The task is to find, among 11 crystals that contain zirconium, a crystal whose Fermi velocity is 3.36 ×10⁵ m/s within 0.20 ×10⁵ m/s. Each candidate is calculated in turn with revTPSS, using VASP. The crystal structures had been relaxed with PBEsol before these calculations. The mean atomic mass of each candidate is already known and is listed below.

| candidate | structure | mean atomic mass (u) |
|---|---|---|
| ZrCu2Pd | P4/mmm | 81.18 |
| ZrHfCN | R3m | 73.93 |
| CeZr | R-3m | 115.67 |
| BaZrPI | R3m | 96.61 |
| ZrTiN2 | P4/mmm | 41.78 |
| ZrNbCN | R3m | 52.54 |
| ZrHfCN | P4/mmm | 73.93 |
| Zr2CN | R-3m | 52.12 |
| ZrCrCN | P4/mmm | 42.31 |
| ZrSe2 | fluorite | 83.06 |
| Zr2NO | R-3m | 53.11 |

Guide for the search: in earlier results for crystals that contain zirconium, a higher mean atomic mass mostly came with a lower Fermi velocity.

The first candidate is ZrNbCN, with a Fermi velocity of 6.86 ×10⁵ m/s. Too high, so we move to a higher mean atomic mass. For ZrCu2Pd, with 81.18 u, the result is 3.55 ×10⁵ m/s. Its value matches the target of 3.36 ×10⁵ m/s within the tolerance, so this is the crystal we were looking for.